Finding the biaxial strain in the (010) plane that gives Ge2Bi2Te5 (Cm) a chosen minimum direct gap

The minimum direct gap of Ge2Bi2Te5 (Cm) is to reach 0.421 eV within 0.007 eV. The biaxial strain in the (010) plane needed is found by calculations with PBEsol in VASP 6.6.1. The available settings are limited to -1, 0, +1 and +2 %.

Starting at 0 %, the result is 0.329 eV.

Too low. One run does not show which way to go, so a second run at +2 %: 0.423 eV. That matches 0.421 eV within tolerance, and the search stops here, after two runs.